This search looks for the share of Se replaced by Te at which the transverse speed of sound of MgSe (rock salt) comes to 2.59 km/s, within 0.03 km/s. Each run uses PBEsol in the unnamed plane-wave code. Only the values 0, 16.7, 66.7, 83.3 and 100 % can be sampled in the calculations.

The starting point is 66.7 %. It gives 2.75 km/s.

The value is too high. With one run, the direction is not yet known. A second run at 16.7 % gives 3.08 km/s.

A straight line through the last two runs reaches the target at about 91 %. The nearest available setting is 83.3 %, which gives 2.67 km/s.

A linear estimate from the last two runs puts the target near 96 %. The closest setting is 100 %. It gives 2.60 km/s.

This meets the target of 2.59 km/s within the tolerance. The search ends.